Matching a set Debye temperature within crystals of space group P1 that contain tellurium

Using PET-MAD-S 1.6 in UPET, the Debye temperature is calculated candidate by candidate until one of the 10 crystals of space group P1 that contain tellurium comes within 2.00 K of 170.74 K. Earlier calculations give the volume per atom for every candidate, as listed here.

```
candidate      volume per atom (Å³)
Zn2CdHg3Te6                   32.89
Al2CuAgTe4                    29.23
ZnAu2GeTe2Se2                 27.49
Zn3Cd3Te4SeS                  29.00
Cd4HgTe4Se                    33.97
Cd12TeSeS10                   26.33
Ga2In6Te6SeS                  27.63
Zn2Cd3HgTe6                   32.82
Li2ZnGeTe2Se2                 26.48
ZnAg2GeTe2Se2                 27.60
```

For crystals of space group P1 that contain tellurium, earlier results suggest that the Debye temperature is mostly lower where the volume per atom is larger. Candidates are chosen with this in mind.

The first candidate is Li2ZnGeTe2Se2, and its Debye temperature comes out as 205.38 K.

The result exceeds the target. Moving to a larger volume per atom, the next candidate is Al2CuAgTe4 (29.23 Å³), which gives 196.76 K.

Too high. The search turns to Zn2Cd3HgTe6, whose volume per atom of 32.82 Å³ is larger, and finds 171.58 K.

This crystal is the one that was looked for, found after three runs.